NaF (rock salt): finding the share of F replaced by Cl that gives a chosen Debye temperature

We seek the share of F replaced by Cl at which the Debye temperature of NaF (rock salt) comes to 325 K, within 8 K. Each run is a calculation with MACE-MPA-0 in MACE. Only the settings 0, 25, 50, 75 and 100 % can be computed.

At 50 %, the calculation yields 345 K. The first result is too high. A second run at 100 % is needed to see the trend, and it gives 299 K. A straight line through the last two runs reaches the target at about 72 %. The nearest available setting is 75 %, and it gives 320 K. This lies within the tolerance. The search ends here.